**Exercise: the lattice parameter c of Al4C3 (R-3m) as a function of the pressure**

Problem: at which pressure does the lattice parameter c of Al4C3 (R-3m) reach 24.2860 Å, within 0.0400 Å? We answer this with PBEsol calculations in Quantum ESPRESSO. Calculations are available only at the following settings: 0, 4, 8, 12 and 16 GPa.

The first run, at 8 GPa, gives 24.5966 Å. Physics tells us that pressure usually shortens the lattice parameters. With the current value too high, the search moves to 16 GPa, which gives 24.2689 Å. With this result inside the tolerance, the search ends after two runs. An interpolated estimate for exactly 24.2860 Å is about 15.58 GPa.